Goal: a minimum direct gap of 1.82 eV, within 0.20 eV. Candidates: 9 crystals that contain magnesium. Method: PBE in FLEUR, one candidate per run. The crystal structures were relaxed beforehand with PBEsol.

The table below gives the mean atomic mass of all candidates. These values are known beforehand.

```
candidate,mean atomic mass (u)
Mg2Ag2CS (P4mm),51
CaMgF4 (P4/mmm),23
BaMgFeH6 (F-43m),25
MgGeN2 (P3m1),31
MgZn2SeS2 (P3m1),50
MgH2 (rutile),9
CaMgCl4 (P4/mmm),34
Mg2GeSnO6 (R3),34
MgZrN2 (Ima2),36
```

For crystals that contain magnesium, a higher mean atomic mass mostly means a smaller minimum direct gap. We use this to choose the next candidate.

First candidate: CaMgF4. Result: 6.48 eV. Since the result is too high, we choose a crystal with a higher mean atomic mass. This is MgZn2SeS2, at 50 u. Its result is 1.85 eV. So this is the crystal we were looking for.